Among 15 crystals that contain oxygen, which one has a band gap of 3.8 eV, within 0.2 eV? To answer this, we calculate the band gap with r2SCAN in VASP, one candidate after another.

Each candidate's formation energy is available from earlier calculations. These values appear in the table that follows.

```
candidate           formation energy (eV/atom)
BaNbO3 (P6_3/mmc)                        -3.13
Ba3Ti2SnO9 (Cmm2)                        -3.14
LaCrO3 (R-3c)                            -3.22
LaNbO4 (P2/c)                            -3.48
LaScAl2O6 (R32)                          -3.55
InTlB2O6 (R-3)                           -2.02
Ba2CuAg3O4 (C2/m)                        -1.37
LaY2TaO7 (Cmcm)                          -3.77
Mg2SiH2O5 (Imm2)                         -2.46
MgHg3O4 (Pm)                             -0.88
ScAl2SiNO (R-3m)                         -1.44
Ba3ZrTi2O9 (Cmmm)                        -3.51
BaHf2PbO6 (Pmm2)                         -3.29
YScTa2O8 (P2)                            -3.54
La2ScInO6 (P4/mmm)                       -3.12
```

We draw on earlier results for crystals that contain oxygen. In these, a higher formation energy usually comes with a smaller band gap. The search is guided accordingly.

1. A first calculation, for MgHg3O4, gives a band gap of 0.0 eV.
2. The result lies below the target. We therefore turn to a crystal with a lower formation energy: La2ScInO6, at -3.12 eV/atom. Its value is 2.8 eV.
3. The value is too low. A lower formation energy is called for, so LaScAl2O6 comes next (-3.55 eV/atom). The result is 4.2 eV.
4. Drawing a straight line through the last two points, we expect the target at a formation energy of roughly -3.43 eV/atom. We take LaNbO4 (-3.48 eV/atom), the nearest remaining. The result is 3.9 eV.

The result matches the target of 3.8 eV. This crystal is the one sought.